### Reaching a set minimum direct gap in LiHF2 (R-3m) by changing the biaxial strain in the (11-20) plane

For LiHF2 (R-3m), which biaxial strain in the (11-20) plane brings the minimum direct gap to 8.30 eV, within 0.02 eV? We calculate it with PBEsol, using Quantum ESPRESSO. The settings we can actually compute are 0, +1.5, +3 and +4.5 %, and no others.

Run one, at +4.5 %: 7.81 eV. The first run used a setting at the end of the range. Its result was too low. Only settings on one side remain. The next run uses +1.5 %. It gives 8.14 eV. A straight line through the last two runs reaches the target at about 0.0 %. The nearest available setting is 0 %, and it gives 8.30 eV. This is close enough to 8.30 eV, within the tolerance. The search ends after three runs.